Searching crystals of space group P3m1 for a chosen band gap

This search goes through 12 crystals of space group P3m1 to find one with a band gap of 0.71 eV, within 0.10 eV. The band gap is calculated with optB88-vdW in CP2K, one candidate at a time. These calculations start from structures that had already been relaxed with PBE. Before starting, here is the mean atomic mass of each candidate, which is already known.

\begin{tabular}{lr}
\hline
candidate & mean atomic mass (u) \\
\hline
TaBiC2 & 103.5 \\
AlGaBN3 & 24.9 \\
AlGaIn2N4 & 47.8 \\
Ta2NbCN2 & 82.5 \\
NbSiC2 & 36.3 \\
Al6Sb2As3P & 55.1 \\
B2PN & 16.7 \\
HfVAlC & 67.1 \\
ScGaBN3 & 27.9 \\
AlGaB2N4 & 21.8 \\
ZrSiC2 & 35.8 \\
Al2PN & 24.7 \\
\hline
\end{tabular}

Here a trend helps: among crystals of space group P3m1, a higher mean atomic mass mostly goes with a smaller band gap, according to earlier results. This guides which candidate to try next.

To start, we calculate Al6Sb2As3P and obtain 0.41 eV.

This is too low, so a crystal with a lower mean atomic mass is taken next: AlGaIn2N4, with 47.8 u. It gives 0.53 eV.

Next, we draw a straight line through the last two results. It meets the target near a mean atomic mass of 36.9 u, so we take NbSiC2, the closest remaining candidate at 36.3 u, and get 0.00 eV.

The result for NbSiC2 moved away from the target, against the rule of thumb. So mean atomic mass is not all that counts, and the search continues. Because the result is too low, we choose AlGaB2N4, whose mean atomic mass of 21.8 u is lower. Its result is 3.67 eV.

A straight line through the last two results puts the target at a mean atomic mass of about 33.5 u. Among the crystals left, ZrSiC2 comes nearest (35.8 u), and it gives 0.64 eV.

That value is close enough to the target of 0.71 eV, and this crystal is the one the search was after. It took five runs.